**Matching a desired minimum direct gap within a set of crystals that contain zirconium**

This section shows how to search a set of 15 crystals that contain zirconium for a minimum direct gap of 2.334 eV, within 0.100 eV. The minimum direct gap of each candidate is calculated in turn with PBEsol in GPAW.

Before we begin, it is helpful to see the formation energy of each candidate. The values in the table come from earlier calculations.

```
candidate           formation energy (eV/atom)
SrCaZr2O6 (Imm2)                       -3.3750
ZrHf3O8 (P2/m)                         -3.4984
ZrHfSeO3 (Pmm2)                        -2.7816
BaZrSn2O7 (Imma)                       -2.3682
Ca2ZrHfO6 (P4/mmm)                     -3.2251
Zr2HfTiO8 (I-4)                        -3.4162
Ca2ZrSnO6 (Amm2)                       -2.7472
Zr2HfSiO8 (C222)                       -3.2118
ZrTiO4 (R-3m)                          -3.1602
Zr3HfSe8 (Pm)                          -1.3006
Zr3Sn3N8 (R-3m)                        -0.7041
ZrSiSe4 (I4_1/amd)                     -0.7651
ZrTiO4 (P2_1)                          -3.2933
Sr2ZrPbO6 (I4/m)                       -2.5867
ZrHf3S8 (Pmm2)                         -1.3864
```

Among crystals that contain zirconium, a higher formation energy has mostly gone together with a smaller minimum direct gap in earlier results. This helps us decide which candidate to try next.

1. We begin with SrCaZr2O6. Its minimum direct gap comes out as 3.715 eV.
2. Since the value is too high, the next candidate should have a higher formation energy. We take BaZrSn2O7 (-2.3682 eV/atom) and find 2.341 eV.

With this result we have found the crystal we were looking for, and no further candidates need to be examined.